For Zn3Cd2SeS4 (R3m), the pressure was sought at which the lattice parameter c equalled 49.052 Å to within 0.020 Å. The runs used PET-MAD-S 1.6 in UPET 0.3.1. The set of settings at which runs could be made was restricted to 0, 0.5, 1 and 1.5 GPa.

The first run, at 0.5 GPa, gave 49.139 Å.

Because pressure usually shortens the lattice parameters, a result that was too high indicated which side to search next. The workflow ran 1.5 GPa and obtained 48.941 Å.

Following a straight line through the last two points, the target was expected at about 0.94 GPa. The next run, at 1 GPa, gave 49.038 Å.

This was within the tolerance of the target, and the search ended after three runs.